The target is a lattice parameter b of 9.2382 Å for Mg2AlTlCl8 (Cmmm), within 0.0300 Å. The corresponding pressure is located by a sequence of PBEsol calculations in VASP. The available runs are restricted to 0, 0.5, 1, 1.5 and 2 GPa, and no intermediate settings can be computed.

The search begins at 0.5 GPa, where the value is 8.7197 Å.

The current value is too low. It is known that pressure usually shortens the lattice parameters. The search therefore moves to 0 GPa, which yields 9.2358 Å. This value meets the target of 9.2382 Å within the tolerance, and no further run is needed.